Worked example: which pressure yields the wanted change in volume per atom for TiAl2Ag (P4/mmm)

Exercise: find the pressure for which the change in volume per atom of TiAl2Ag (P4/mmm) equals -4.79 % to within 0.20 %. We use SevenNet-0, as implemented in SevenNet. The allowed settings are 1.5, 3, 4.5 and 6 GPa, and no others.

Step 1: run at 6 GPa. The value is -5.92 %. A first result below the target at the outermost setting leaves only one direction open. The search therefore turns to 4.5 GPa and finds -4.66 %.

This is within the tolerance. The search ends here. The exact target of -4.79 % would correspond, by interpolation, to about 4.65 GPa.